The question is at which pressure the minimum direct gap of LiNbO3 (R-3c) reaches 5.185 eV, within 0.010 eV. Calculations with GLLB-SC in GPAW answer it. The crystal structures had been relaxed with PBEsol before these calculations. The set of accessible settings is limited to 0, 4, 8 and 16 GPa.

The first run is made at 0 GPa. It gives 5.035 eV. The first run used a setting at one end of the range. Its result was too low. Only settings on one side now remain. The next run uses 8 GPa. It gives 5.180 eV. The target of 5.185 eV is met within the tolerance. The search stops here.